At what pressure is the volume per atom of BiSe (rock salt) equal to 28.558 Å³, within 0.090 Å³? PBE calculations in VASP give the answer. The search is limited to 0, 1, 2 and 3 GPa, as runs at other settings are not possible.

The search starts at 3 GPa, with a result of 27.848 Å³. The current value is too low. It is known that pressure lowers the volume per atom. This points to 1 GPa, and the run there gives 28.733 Å³. The results at 1 GPa and 3 GPa bracket the target. At 2 GPa, between the two, the result is 28.270 Å³. No setting meets the target. 1 GPa and 2 GPa are neighbours, and the target lies between their results, but neither is within the tolerance. The closest is 1 GPa, with 28.733 Å³. A straight line between the two results reaches 28.558 Å³ at about 1.4 GPa.

All runs described above are collected here in the order of execution.

\begin{tabular}{lr}
\hline
pressure (GPa) & volume per atom (Å³) \\
\hline
3 & 27.848 \\
1 & 28.733 \\
2 & 28.270 \\
\hline
\end{tabular}